**Which of the crystals that contain silicon has the wanted minimum direct gap**

Using optB88-vdW in SIESTA, we calculate the minimum direct gap of 9 crystals that contain silicon one by one until a value of 3.2 eV, within 0.2 eV, is found. The atomic positions and cell shapes had already been relaxed with PBE before the present calculations. The known values of the mean atomic mass for all candidates are collected in the table below.

| candidate | mean atomic mass (u) |
|---|---|
| SiC (zinc blende) | 20.0 |
| Si5GeC6 (P3m1) | 23.8 |
| TiSi2C3 (P3m1) | 23.3 |
| Si2PbC3 (P3m1) | 49.9 |
| Zr2SiGeO8 (Cmmm) | 34.3 |
| SiO2 (P3_121) | 20.0 |
| SiO2 (Ima2) | 20.0 |
| ZrSiC2 (P6_3mc) | 35.8 |
| Zr2HfSiO8 (Cmmm) | 43.1 |

For crystals that contain silicon, earlier results indicate that the minimum direct gap is mostly smaller where the mean atomic mass is higher. The choice of candidates follows this trend. For SiC, the first candidate, the calculation yields 4.7 eV. Too high. Following the rule of thumb, we move to a higher mean atomic mass and calculate Si5GeC6 (23.8 u), which gives 3.2 eV. This value lies within the tolerance of the target, so this crystal is the one we were looking for.